Problem: at which share of Te replaced by S does the volume per atom of MgTe (wurtzite) reach 22.300 Å³, to within 0.500 Å³? We answer this with PET-OMAD-S calculations in UPET. Keep in mind that calculations are available only at 0, 25, 50, 75 and 100 %, so the answer has to be one of these settings.

We start at 75 % and obtain 24.905 Å³. The value is above the target. With only one point we cannot yet tell the direction, so we try 50 %, which gives 27.416 Å³. The direction was wrong. On the other side, at 100 %, we find 22.535 Å³. This is within the tolerance, so the search stops here.